Using GPAW 26.7.0 at the PBEsol level, I search 9 crystals that contain platinum for a density of states near the Fermi level of 0.67 states/eV per atom, with a tolerance of 0.01 states/eV per atom, calculating one candidate at a time. For the crystal structures, I relied on a prior relaxation performed with rev-vdW-DF2.

Each candidate's mean atomic mass is known in advance, as listed in the following table.

| candidate | structure | mean atomic mass (u) |
|---|---|---|
| PtTeSe | P-6m2 | 133.88 |
| PtReTe4 | P2/m | 148.62 |
| PtWSe4 | P2/m | 115.80 |
| PtReSe4 | P2/m | 116.20 |
| TiPt2Se3S3 | P3m1 | 85.68 |
| PtSnTe4 | P2/m | 137.36 |
| VPt2Se3S3 | P3m1 | 86.02 |
| HfPtTe4 | P2/m | 147.33 |
| VPt2Se6 | P-3m1 | 101.66 |

In earlier results for crystals that contain platinum, candidates with a higher mean atomic mass mostly showed a higher density of states near the Fermi level. I choose the next candidate accordingly. The first candidate is TiPt2Se3S3, for which I obtain 0.18 states/eV per atom. The result falls short of the target. I therefore choose PtReTe4, whose mean atomic mass is higher at 148.62 u, and obtain 0.67 states/eV per atom. This crystal matches the target of 0.67 states/eV per atom within the tolerance, so it is the one I was looking for. The search took two runs.